Out of 8 crystals of two elements, the aim was to find one with a band gap of 1.72 eV, allowing 0.20 eV. Candidates were calculated one after another with mBJ in VASP 6.6.1. All crystal structures had been relaxed beforehand with HSE06. The mean atomic mass of each candidate was already known and was listed in the table below.

```
candidate    structure  mean atomic mass (u)
SiC        zinc blende                 20.05
GeO2          P4_12_12                 34.88
WO3          ReO3 type                 57.96
MgO2              Pa-3                 18.77
CdSe          wurtzite                 95.69
ZrO2            Pca2_1                 41.07
ZrO2            rutile                 41.07
Ga4C3             R-3m                 44.99
```

For crystals of two elements, earlier results indicated that a higher mean atomic mass mostly went with a smaller band gap. We used this to choose among the candidates.

Starting with GeO2, we found a band gap of 6.34 eV.

Since the last result was too high, a candidate with a higher mean atomic mass was taken. For WO3 (57.96 u), 1.81 eV was obtained.

This crystal met the target within the tolerance, and the search ended after two runs.